The aim is a strain normal to the plane of 3.13 % for NbAs (I4_1md), within 0.30 %, and the setting to vary is the biaxial strain in the (100) plane. Each run is a PBE calculation in ABINIT. For this question I work with the settings -3, -1.5, +1.5 and +3 % only, because those are the ones at which a run can be done.

I begin at +3 %, which gives -2.62 %. So far the result is too low, and I know that a crystal that is stretched in a plane usually gets thinner across it. That points me to +1.5 %. It gives -1.33 %.

The linear estimate from the last two runs is about -3.7 %. The nearest setting I can use is -3 %, and there I obtain 3.00 %. The result lies within the tolerance of the target, so I am done after three runs.